I want the transverse strain of NdMn2Si2 (I4/mmm) to come to 0.31 %, within 0.07 %, and I search for the strain along [001] under uniaxial stress that achieves this with PET-OMat-S calculations in UPET 0.3.1. I can only run the calculations at -2, -1, +1 and +2 %, so the answer must be picked from these settings.

Starting at +2 %, I obtain -0.63 %. The current result is too low. I use the fact that a crystal that is stretched in one direction usually shrinks across it to choose the side, and run -1 %. The result is 0.32 %. That is close enough to 0.31 %, and the search ends. If I interpolate between the runs, I expect exactly 0.31 % at about -0.97 %.